Goal: a band gap of 0.8 eV, within 0.1 eV, among 12 films that contain gallium. Method: r2SCAN in the unnamed plane-wave code, applied to one candidate after another.

For each candidate, earlier calculations provide the mean nearest-neighbour distance. These values are collected below.

| candidate | crystal structure | film | mean nearest-neighbour distance (Å) |
|---|---|---|---|
| GaIn4Bi3As2(100) | I-4m2 | 9.2 Å | 2.7257 |
| GaBi(110) | zinc blende | 9.0 Å | 2.7381 |
| Ga2PN(11-20) | P3m1 | 5.3 Å | 2.0000 |
| AlGa3P2N2(010) | Cm | 5.3 Å | 1.9919 |
| CaGaPt(010) | Pnma | 6.6 Å | 2.6515 |
| GaInN2(11-20) | R-3m | 7.8 Å | 2.0874 |
| GaAs(10-10) | wurtzite | 7.0 Å | 2.4005 |
| Sc4GaPt3(11-20) | R-3m | 6.9 Å | 2.7414 |
| GaSb(11-20) | wurtzite | 8.5 Å | 2.6291 |
| AlGaAsN(11-20) | P3m1 | 8.8 Å | 2.0233 |
| GaN(110) | zinc blende | 11.3 Å | 1.9106 |
| GaIn3P4(010) | Cm | 6.1 Å | 2.4432 |

Among films that contain gallium, a larger mean nearest-neighbour distance mostly goes with a smaller band gap. Earlier results show this. It guides which candidate to try next.

1. We calculate CaGaPt(010) first. Its band gap is 0.0 eV.
2. The last result is too low. So the next candidate has a smaller mean nearest-neighbour distance: GaAs(10-10), at 2.4005 Å. It gives 1.5 eV.
3. Linear estimate from the last two results: mean nearest-neighbour distance about 2.5176 Å. Closest remaining candidate GaIn3P4(010) (2.4432 Å) gives 0.9 eV.

This crystal is the one sought. The search took three runs.